The task is to determine the biaxial strain in its plane that brings the ionisation energy of Al2SeS (single layer) to 5.884 eV ± 0.010 eV, by calculations with PBEsol in VASP 6.6.1. No setting other than 0, +1.5, +3 and +6 % is available for a run.

The search begins at 0 %, which gives 6.035 eV.
A value too high at the extreme setting leaves settings on one side only. Of these, +3 % comes next. Its result is 5.881 eV.
This meets the tolerance. The search is complete.
Interpolation between the runs gives about +2.94 % for a value of exactly 5.884 eV.